# Target mean nearest-neighbour distance of GaAl3As4 (P2/m): search over biaxial strain in the (100) plane

Runs with PBE in VASP 6.6.1 determine at which biaxial strain in the (100) plane the mean nearest-neighbour distance of GaAl3As4 (P2/m) comes to 2.6575 Å, within 0.0020 Å. Calculations can be run at -1, 0, +1 and +2 % only.

At 0 % the result is 2.6462 Å. So far the result is too low, and because stretching a crystal usually moves its atoms apart, the search moves to +1 %: 2.6568 Å. This meets the target within the tolerance. The search ends after two runs.